# Identifying a crystal with the required effective electron mass from among sheets that contain selenium

This memo sets out a search among 14 sheets that contain selenium for an effective electron mass of 0.519 mₑ within 0.010 mₑ, calculating one candidate at a time with r2SCAN in GPAW. Earlier calculations give the following values of minimum direct gap for the candidates.

| candidate | minimum direct gap (eV) |
|---|---|
| Hf3TeSeS4 | 1.721 |
| HfSn2Se3S3 | 1.267 |
| Ga3Se2S | 2.637 |
| ZrSn2Se3S3 | 1.232 |
| WMoTeSe3 | 1.397 |
| In4TeSe2S | 1.762 |
| ZrPtSe3S | 1.018 |
| ScGeBiSe4 | 1.393 |
| Hf2SeS3 | 1.404 |
| GeSn2Se3S3 | 1.429 |
| HgSnSe2 | 1.808 |
| Ga4Se3S | 2.578 |
| HfPtSe3S | 1.061 |
| TiSeS | 0.903 |

Past results for sheets that contain selenium suggest that a larger minimum direct gap mostly means a smaller effective electron mass, and this is used to guide the search.

Starting with HfPtSe3S, the effective electron mass comes out at 0.443 mₑ. Next comes TiSeS, chosen for its smaller minimum direct gap of 0.903 eV because the last result was too low, and it yields 1.617 mₑ. From the last two results, a linear estimate puts the target at a minimum direct gap of roughly 1.051 eV. Among those left, ZrPtSe3S is nearest with 1.018 eV. It yielded 0.520 mₑ. The result lies within tolerance of the target of 0.519 mₑ, so the search closes with this crystal.